Target: a mean nearest-neighbour distance of 2.2272 Å (tolerance 0.0020 Å) for Sc3In2N5 (Immm), adjusted through the biaxial strain in the (100) plane. Method: PBEsol, SIESTA 5.4.2. Calculations are available only at -1.5, 0, +1.5 and +3 %.

Starting at +3 %, the calculation gives 2.2692 Å. The value obtained so far is too high, and stretching a crystal usually moves its atoms apart. The search therefore moved to +1.5 %, where the result is 2.2588 Å.

The value approached the target but did not reach it. The next run, at 0 %, yields 2.2450 Å. The last two results, connected by a straight line, meet the target at about -1.9 %. At -1.5 %, the closest available setting, the result is 2.2279 Å. With this result inside the tolerance, the search is complete. It required four runs.

The following table lists all runs in chronological order.

| strain (%) | mean nearest-neighbour distance (Å) |
|---|---|
| 3 | 2.2692 |
| 1.5 | 2.2588 |
| 0 | 2.2450 |
| -1.5 | 2.2279 |